This brief searches 11 crystals that contain nickel for a volume per atom of 19.00 Å³ within 0.50 Å³. Candidates are calculated one by one with PBE in VASP 6.6.1.

Each candidate's mean atomic mass is known in advance:

| candidate | structure | mean atomic mass (u) |
|---|---|---|
| Fe3Co4Ni2Si3 | P-3m1 | 50.4 |
| Ni2Cu3AgSn2 | Amm2 | 81.7 |
| NiAg9Sn3 | P31m | 106.6 |
| Fe3Ni2AgPt6 | C2/m | 130.3 |
| LuAl4Ni | Cmcm | 56.9 |
| ErNi6Ge4 | P-6m2 | 73.6 |
| Lu12Al2FeNi2 | I4/mmm | 136.9 |
| FeNi2Pt | R-3m | 92.1 |
| Hf3Ni2Si3 | Cmcm | 92.1 |
| Y3Ga8Ni3 | Cm | 71.5 |
| Tb5NiPb3 | P6_3/mcm | 163.9 |

Among crystals that contain nickel, a higher mean atomic mass has mostly gone with a larger volume per atom in earlier results. The choice follows this. Starting with FeNi2Pt, the calculated volume per atom is 12.62 Å³. Below target. Next is Lu12Al2FeNi2, whose mean atomic mass is higher, at 136.9 u. It returns 23.96 Å³. A straight line through the last two results puts the target at a mean atomic mass of about 117.3 u. Of those left, NiAg9Sn3 comes nearest (106.6 u) and gives 18.92 Å³. The search ends with this crystal, which meets the target after three runs.